The question is at which strain along [0001] under uniaxial stress the volume per atom of Cd4Te2SeS (P3m1) reaches 29.697 Å³, to within 0.020 Å³. Calculations with GPAW at the PBEsol level are used to answer it. Calculations are, however, available only at -2, -1, 0, +1 and +2 %, so the answer must be drawn from these settings alone.

We begin at +2 %, which gives 30.143 Å³. It is known that stretching a crystal usually gives it more volume. As the result obtained so far is too high, the search moves accordingly to 0 %, where the value is 29.926 Å³.

Drawing a straight line through the two most recent results, one expects the target at roughly −2.1 %. At −2 %, the nearest available setting, the value is 29.710 Å³. The result lies within the tolerance, so no further runs are needed.